To find the biaxial strain in the (0001) plane at which the density of Ca2AuBrO2 (R-3m) comes to 5.533 g/cm³ within 0.020 g/cm³, we ran r2SCAN calculations in the unnamed plane-wave code. Runs were only possible at -4.5, -3, -1.5 and 0 %.

Starting at 0 %, we obtained 5.429 g/cm³. Because stretching a crystal usually lowers its density and the last result was too low, the next setting followed directly: -1.5 %. Its run gave 5.541 g/cm³. That result met the target of 5.533 g/cm³, and no further runs were made.